## A search over crystals of three elements for a chosen Young's modulus

The task is to find, among 9 crystals of three elements, a crystal whose Young's modulus is 148.49 GPa to within 7.00 GPa. Each candidate is calculated in turn with PET-OMAD-S, using UPET.

Earlier calculations already give the volume per atom for each candidate, as listed in the following table.

```
candidate,structure,volume per atom (Å³)
Ca3TlN,Pm-3m,23.179
Al5InP6,P31m,21.199
HfW3Si4,Pmm2,15.310
AlGaO3,C2/m,10.089
Li2AgGe,Heusler,14.463
CaCu2Si2,I4/mmm,15.708
SrCd3O4,Pm-3m,13.871
Ti4CN3,Pm-3m,9.411
Mg5Te3Se2,R3m,30.325
```

Among crystals of three elements, earlier results show that the Young's modulus is mostly lower when the volume per atom is larger, which gives us a sensible order in which to test the candidates. We start with HfW3Si4, whose Young's modulus comes out as 159.80 GPa. Because the value is above the target, we look for a larger volume per atom and take CaCu2Si2 (15.708 Å³). Its result is 150.21 GPa. This matches the target of 148.49 GPa, so the search stops after two runs.